Picking a crystal by its band gap: a look at films that contain germanium

Out of 10 films that contain germanium, which one comes to a band gap of 1.0 eV, within 0.1 eV? We check the candidates one after another with PBE+D3 in CP2K.

We can start from earlier results, which give the following values of mean nearest-neighbour distance for the candidates.

```
candidate            crystal structure                     film  mean nearest-neighbour distance (Å)
Ge3N4(0001)                     P6_3/m                    6.2 Å                                1.800
SiGeO4(010)                         Pc                    5.1 Å                                1.661
Ge2SnPb(11-20)                    P3m1                    8.9 Å                                2.716
Sr5Si5Ge3Pb2(11-20)                  –  11 Å, Pb at the surface                                2.730
GeSnO4(010)                       Cmmm                   10.0 Å                                1.960
Sr5Si5Ge3Sn2(11-20)                  –  11 Å, Sn at the surface                                2.734
Si2Ge3C(100)                      Imm2                    5.4 Å                                2.151
Si2GeSnC2(11-20)                  P3m1                    3.5 Å                                1.930
GeO2(001)                     I4_1/amd                    9.1 Å                                1.910
Sr5Zn2Si5Ge3(11-20)                  –  11 Å, Zn at the surface                                2.702
```

Previous results give us a rule of thumb for films that contain germanium. When their mean nearest-neighbour distance is larger, their band gap is mostly smaller, and this guides the choice.

We start with Sr5Zn2Si5Ge3(11-20), which comes out at 0.0 eV.

That falls short of the target, which points to a smaller mean nearest-neighbour distance. The choice is GeSnO4(010), with a mean nearest-neighbour distance of 1.960 Å, and it comes out at 0.7 eV.

Since the value falls short, we look for a smaller mean nearest-neighbour distance and choose Ge3N4(0001), with 1.800 Å. Its result is 1.0 eV.

So this is the crystal we set out to find, and it took three runs to get there.